We search among 13 crystals that contain cobalt for one with a density of states near the Fermi level of 0.34 states/eV per atom within 0.04 states/eV per atom, computing one candidate after the other with RPBE in GPAW. The calculations start from structures already relaxed with PBEsol.

Each candidate comes with a known mean atomic mass, listed below.

| candidate | structure | mean atomic mass (u) |
|---|---|---|
| CoSi2 | fluorite | 38 |
| Ti3Co3SiGe2 | P-6 | 55 |
| CoNiCu2 | P4mm | 61 |
| CoCu | Pmmn | 61 |
| Co2RhRu | Cmmm | 80 |
| Co3PtSi4 | R3 | 61 |
| FeCoNiPd | Pmmm | 70 |
| Fe5Co4Pd | P4/m | 62 |
| Co3NiSi4 | R3 | 43 |
| CoPd3Ge2 | Amm2 | 87 |
| CoPdSiGe | Pm | 67 |
| Co2Mo | cubic Laves | 71 |
| CaCoNiAs2 | I-4m2 | 62 |

We let earlier results guide the choice: for crystals that contain cobalt, the density of states near the Fermi level is mostly higher where the mean atomic mass is higher. A first calculation for Co2RhRu yields 1.32 states/eV per atom. The value lies above the target, so the next candidate has a lower mean atomic mass: Co3NiSi4 at 43 u, giving 0.39 states/eV per atom. A linear estimate from the last two results suggests a mean atomic mass of roughly 41 u. The closest remaining candidate is CoSi2 (38 u), which yields 0.34 states/eV per atom. With this the target 0.34 states/eV per atom is reached, and this crystal is our answer. The search uses three runs.